### Screening crystals that contain aluminium for a chosen elastic constant C13

Which of these 11 crystals that contain aluminium has an elastic constant C13 of 81 GPa, within 3 GPa? To answer that, the candidates were calculated one at a time with RPBE in SIESTA. Earlier calculations give the formation energy for every candidate, listed here:

| candidate | formation energy (eV/atom) |
|---|---|
| Al2Re (CdI2 type) | -0.1338 |
| Al2PN (P3m1) | -0.6837 |
| Al2O3 (R-3c) | -2.8189 |
| AlGaInP3 (P3m1) | -0.4071 |
| Al4CoPt (I422) | -0.5087 |
| Al2SbAs (P-4m2) | -0.3364 |
| Al2Co (CdI2 type) | -0.2285 |
| MgAlHC (P4/mmm) | 0.1355 |
| AlSb (wurtzite) | -0.2113 |
| Sc3AlO6 (R3) | -3.2271 |
| ScAlO3 (R3c) | -3.1046 |

Among crystals that contain aluminium, a higher formation energy has mostly gone with a lower elastic constant C13 in earlier results. I used that to guide the choice.

1. I started with AlSb, which gives 21 GPa.
2. Since the value falls short, the next candidate is ScAlO3, whose formation energy of -3.1046 eV/atom is lower. The result is 82 GPa.

This is close enough to the target of 81 GPa, so the search ends here, after two runs.